Locating, among crystals of space group Pmma, a crystal of given transverse speed of sound

Among 12 crystals of space group Pmma, I looked for one with a transverse speed of sound of 2.903 km/s within 0.050 km/s, calculating the transverse speed of sound with PET-OMAD-S in UPET 0.3.1 for one candidate at a time.

The following table gives the previously calculated volume per atom for each candidate.

```json
[
  {"candidate": "ZrTaN2", "volume per atom (Å³)": 11.0},
  {"candidate": "PtMo", "volume per atom (Å³)": 14.9},
  {"candidate": "Ti2TaVMo2", "volume per atom (Å³)": 16.0},
  {"candidate": "CaZrIr4", "volume per atom (Å³)": 17.0},
  {"candidate": "TaMoN2", "volume per atom (Å³)": 10.1},
  {"candidate": "SiGe", "volume per atom (Å³)": 21.2},
  {"candidate": "VPt", "volume per atom (Å³)": 13.8},
  {"candidate": "NbPt", "volume per atom (Å³)": 15.9},
  {"candidate": "CdAu", "volume per atom (Å³)": 18.2},
  {"candidate": "IrMo", "volume per atom (Å³)": 14.5},
  {"candidate": "TaPt", "volume per atom (Å³)": 15.9},
  {"candidate": "HfTiW2O8", "volume per atom (Å³)": 11.3}
]
```

For crystals of space group Pmma, previous results indicate that the transverse speed of sound is mostly lower when the volume per atom is larger. This guided my selection.

I began with Ti2TaVMo2 and found a transverse speed of sound of 2.396 km/s. Since the result is below the target, the next candidate was IrMo, with a smaller volume per atom of 14.5 Å³. This gave 3.114 km/s. Drawing a straight line through the two most recent points, I expect the target at a volume per atom of roughly 14.9 Å³. I therefore calculated PtMo, whose volume per atom of 14.9 Å³ is the closest left, and obtained 2.952 km/s. At 2.952 km/s, the 2.903 km/s target is met by PtMo. In all, the search required three runs.